At which biaxial strain in the (001) plane does the in-plane stress of SiGe4Sn3 (Cm) reach 0.45 GPa, within 0.09 GPa? This is answered here by calculations with GFN1-xTB in tblite 0.8.0. The runs were limited to -1, -0.5, +0.5 and +1 %, and any answer has to be chosen from among these settings.

We begin at -0.5 %, where the calculation gives -0.46 GPa. The value so far is too low. Since more stretching needs more tensile stress, the next setting to try is +0.5 %, which gives 0.41 GPa. The value is within the tolerance, which completes the search after two runs.